**Search for a target formation energy among crystals that contain lithium**

Which of 11 crystals that contain lithium has a formation energy of −2.03 eV/atom, within 0.10 eV/atom? The formation energy is calculated with SevenNet-l3i5 in SevenNet, one candidate at a time.

Earlier calculations give the mean nearest-neighbour distance for every candidate, as shown in the following table.

| candidate | mean nearest-neighbour distance (Å) |
|---|---|
| LiAg2AsO4 (I-42m) | 1.963 |
| Li2P3 (C2/m) | 2.281 |
| NaLiNb2O6 (R3) | 1.976 |
| LiAu2F6 (P321) | 2.034 |
| LiNbO2 (P-3m1) | 2.075 |
| Li2NbSbO6 (R3) | 2.005 |
| Na2LiN3O6 (Imm2) | 1.553 |
| LiAl (Fd-3m) | 2.750 |
| Li2Mg (Cmcm) | 2.901 |
| Li2HfTa (Pmm2) | 2.809 |
| Li2Ta2SiGeO10 (C2) | 1.802 |

The choice is guided by earlier results for crystals that contain lithium, in which a larger mean nearest-neighbour distance mostly coincides with a higher formation energy. For the first candidate, Li2Ta2SiGeO10, the formation energy comes out as −2.54 eV/atom. Being below the target, this calls for a larger mean nearest-neighbour distance. Li2NbSbO6, at 2.005 Å, gives −2.04 eV/atom. With a result inside the tolerance, this is the crystal sought, found after two runs.